**ZrHf3Te4Se4 (single layer): matching a target mean nearest-neighbour distance by varying the biaxial strain in its plane**

We searched for the biaxial strain in its plane that gave ZrHf3Te4Se4 (single layer) a mean nearest-neighbour distance of 2.7622 Å, within 0.0020 Å. The calculations used PBE in VASP 6.6.1. Runs were possible only at -3, -1.5, 0, +1.5 and +3 %.

The search began at 0 %, which gave 2.7528 Å. We had a value that was too low. The physics was clear: stretching a crystal usually moves its atoms apart. So +1.5 % came next. Its result was 2.7627 Å. The target was 2.7622 Å, and this result fell within the tolerance. The search ended.